Using PBEsol+DMFT in w2dynamics, the maximum lasting d-shell moment is calculated for candidates from a set of 9 crystals that contain platinum, one after another, until one reaches 1.4 μB within 0.1 μB. The atomic positions and cell shapes were optimized in advance with another method, PBEsol. The DMFT results are for the paramagnetic state at 600 K. Values of the maximum instantaneous d-shell moment for the candidates are known from earlier calculations and are collected below.

| candidate | structure | max. instantaneous moment of a d shell (μB) |
|---|---|---|
| Ni2CuPt12 | I4/m | 1.0 |
| Co3Ni7PdPt | Pmmm | 1.8 |
| VPt4 | I4/m | 1.9 |
| Co7Pt | Fm-3m | 1.7 |
| Co4Pt5 | I4/mmm | 1.8 |
| Ni2Pt12Ru | I4/m | 1.6 |
| Mn4Pt5 | I4/mmm | 3.9 |
| Ca2NiPtO6 | P-3m1 | 1.2 |
| CrPt3 | Cu3Au type | 3.6 |

For crystals that contain platinum, earlier results show a general trend: where the maximum instantaneous d-shell moment is larger, the maximum lasting d-shell moment is mostly larger. This trend guides the choice.

The first candidate is Mn4Pt5, whose maximum lasting d-shell moment comes out as 3.8 μB.

Since the result is above the target, a crystal with a smaller maximum instantaneous d-shell moment is chosen next. This is Co3Ni7PdPt, whose maximum instantaneous d-shell moment is 1.8 μB, and its result is 1.5 μB.

That result is within the tolerance, so this is the crystal that was sought.